A crystal with a band gap of 0.59 eV, to within 0.07 eV, is to be found among 10 crystals that contain sulfur. Each candidate is calculated in turn with WC in FLEUR. The structures used here were obtained beforehand by relaxation with PBEsol.

For all candidates, the mean atomic mass is known beforehand. The values are listed below.

```
candidate,mean atomic mass (u)
Sn4TeSeS2 (Cmmm),93.19
WS3 (ReO3 type),70.00
SrMgSO (R3m),40.00
HfSnS4 (Cmmm),70.91
Hg5Se2S3 (R-3m),125.71
Mg4TeSeS2 (Cmmm),45.99
TiPbSO2 (Pmm2),63.83
AlCuS2 (Pmn2_1),38.66
NaInS2 (R-3m),50.48
Ga2GeS (I-42d),61.03
```

For crystals that contain sulfur, earlier results indicate that the band gap mostly falls as the mean atomic mass rises. Candidates were therefore chosen on this basis.

1. The calculation for the first candidate, Hg5Se2S3, yields 0.00 eV.
2. The last value lies below the target. Moving to a lower mean atomic mass, Sn4TeSeS2 (93.19 u) is calculated, and 0.00 eV is obtained.
3. With the result too low, HfSnS4 is taken next, as its mean atomic mass of 70.91 u is lower. It gives 0.00 eV.
4. Since the value is too low, a candidate with a lower mean atomic mass is chosen. Mg4TeSeS2 (45.99 u) gives 1.03 eV.
5. A straight line through the last two results puts the target at a mean atomic mass of about 56.64 u. Of the remaining candidates, Ga2GeS comes closest (61.03 u), and it gives 0.56 eV.

The target 0.59 eV is thereby met, so this crystal was taken as the one looked for.